At which biaxial strain in the (001) plane does ZrHfO4 (I4_1/a) reach a minimum direct gap of 4.51 eV, within 0.03 eV? I worked this out with r2SCAN calculations in VASP. Only 0, +1, +2 and +3 % are available as settings for these runs.

Starting at 0 %, the calculation gave 4.90 eV.

After the first result came back too high at an end of the range, the search could only go one way. +1 % was next in line and returned 4.75 eV.

The last two runs, joined by a straight line, point to roughly +2.6 %. I used +3 %, the closest available, and it gave 4.30 eV.

A linear estimate from the last two runs gives about +2.1 %. Running at +2 %, the nearest setting available, gave 4.52 eV.

That was close enough, so the search ended after four runs.